The task is to find, among 9 crystals that contain arsenic, a crystal with a minimum direct gap of 0.65 eV, to within 0.04 eV. Each candidate is calculated separately with r2SCAN in VASP. The geometries used here come from earlier relaxations with LDA. For guidance we use the mean atomic mass, which is known for all candidates:

| candidate | structure | mean atomic mass (u) |
|---|---|---|
| Pb3AsPO8 | R3m | 65.8 |
| AlGaSbAs | P3m1 | 73.3 |
| Ga2AsP | P3m1 | 61.3 |
| AlGa5AsP5 | Cm | 50.4 |
| In3SbAsP | Imm2 | 95.4 |
| Ga3InAs2P2 | Amm2 | 67.0 |
| InAs | zinc blende | 94.9 |
| In2AsP | P3m1 | 83.9 |
| GaIn2AsP2 | Imm2 | 72.7 |

For crystals that contain arsenic, earlier results link a higher mean atomic mass to a smaller minimum direct gap in most cases. The choice of candidates follows this rule. First we calculate Ga2AsP: the minimum direct gap is 1.13 eV. The value is too high. Ga3InAs2P2, with a higher mean atomic mass of 67.0 u, comes next and gives 1.11 eV. This is too high, so the next candidate has a higher mean atomic mass: AlGaSbAs, with 73.3 u. It gives 0.83 eV. The result exceeds the target. We pick a crystal with a higher mean atomic mass, In2AsP at 83.9 u, and obtain 0.67 eV. The search ends with this crystal, which meets the target after four runs.